Finding the biaxial strain in the (100) plane that gives SiSe2 (Ibam) a wanted volume per atom

For SiSe2 (Ibam), we search for the biaxial strain in the (100) plane that yields a volume per atom of 26.775 Å³, allowing a deviation of 0.060 Å³. Each trial is a calculation with PBE+D3(BJ) in VASP 6.6.1. The settings available for the runs are limited to -1.5, -0.75, 0, +0.75 and +1.5 %.

The search opens with a run at -1.5 %, and the result is 26.381 Å³. The result up to this point is too low. It is known that stretching a crystal usually gives it more volume, so the setting has to be shifted accordingly, and with 0 % the calculation gives 26.967 Å³. Drawing a straight line through the two latest results, we expect the target near -0.49 %. We therefore run at -0.75 %, the closest setting available, and obtain 26.667 Å³. Between the neighbouring settings -0.75 % and 0 % the result passes the target of 26.775 Å³, but neither of them lands within the tolerance. The search therefore stops here, with -0.75 % as the closest setting at 26.667 Å³. Drawing a straight line between the two results, one would expect to hit the target at about -0.48 %.